The aim here is to find the biaxial strain in the (001) plane at which Ti2TaMoSi4 (Pmm2) has a mean nearest-neighbour distance of 2.634 Å, to within 0.002 Å. The runs were done with PBE in VASP 6.6.1. Calculations are available only at the following settings: -1.5, -0.75, 0, +0.75 and +1.5 %.

The first run, at +1.5 %, gives 2.646 Å.

The value so far is too high. Since stretching a crystal usually moves its atoms apart, the next setting to try is +0.75 %, which gives 2.634 Å. That is close enough to the target of 2.634 Å, and the search ends.